Matching a wanted density of states near the Fermi level among crystals that contain titanium

The search covers 10 crystals that contain titanium, looking for one with a density of states near the Fermi level of 0.412 states/eV per atom, within 0.030 states/eV per atom. Each candidate is calculated separately with PBEsol in FLEUR MaX-R8.1. Before these calculations, the crystal structures were relaxed with LDA.

The following table lists the known mean atomic mass of each candidate.

| candidate | mean atomic mass (u) |
|---|---|
| TiFeCoRe (P4mm) | 87.21 |
| TiCu (P4/mmm) | 55.71 |
| TiTaCo6 (P4/mmm) | 72.80 |
| Ti2InAg (P4mm) | 79.61 |
| La2ScTiO6 (P4/mmm) | 46.66 |
| Ti4Si3Ge (Cmmm) | 43.54 |
| TiMoN2 (P-3m1) | 42.96 |
| TiN (rock salt) | 30.94 |
| ZrTiN2 (P4/mmm) | 41.78 |
| ZrTiSiGe (Pm) | 59.95 |

The search is guided by earlier results for crystals that contain titanium, in which a higher mean atomic mass usually came with a higher density of states near the Fermi level.

First up is Ti2InAg, which gives 0.991 states/eV per atom. Since the result is too high, the search turns to TiCu, whose mean atomic mass is lower at 55.71 u. Its result is 1.047 states/eV per atom. With TiCu, the result drifts away from the target instead of toward it, so factors besides mean atomic mass play a part. The search moves on. Since the result is too high, the search turns to TiN, whose mean atomic mass is lower at 30.94 u. Its result is 0.393 states/eV per atom. This crystal meets the target, and the search stops here.